Target: a transverse speed of sound of 4.753 km/s, give or take 0.100 km/s. Candidates: 14 crystals that contain gallium. Method: PBE in the unnamed plane-wave code, one crystal per run.

From earlier calculations, the volume per atom of each candidate is already known:

| candidate | structure | volume per atom (Å³) |
|---|---|---|
| AlGaIn2AsP3 | Cm | 24.1 |
| GaInO3 | C2/m | 12.8 |
| AlGa6N7 | C2/m | 9.5 |
| Sr6GaN5 | P6_3/mcm | 21.2 |
| YGa3O6 | R3 | 11.1 |
| Sc3AlGaN5 | R3m | 10.5 |
| Sc4GaN5 | R-3m | 11.1 |
| GaPO4 | I-4 | 15.6 |
| Ga3AlN4 | C2/m | 9.4 |
| ScGa3O6 | R3 | 10.5 |
| GaIn2Sb2N | P3m1 | 27.0 |
| Sc3Al2GaN6 | R3 | 12.8 |
| Al3GaO6 | R3 | 9.1 |
| GaInAsP | I2_12_12_1 | 24.9 |

In earlier results for crystals that contain gallium, volume per atom and transverse speed of sound mostly move in opposite directions: a larger volume per atom, a lower transverse speed of sound. That tells us where to look.

The first run, for Al3GaO6, gives 5.307 km/s. Above target. Next is GaInO3, with a larger volume per atom of 12.8 Å³. Result: 3.025 km/s. Too low. So next a crystal with a smaller volume per atom: Ga3AlN4, whose volume per atom is 9.4 Å³. It gives 4.823 km/s. That matches the target of 4.753 km/s, so this crystal is the one, found after three runs.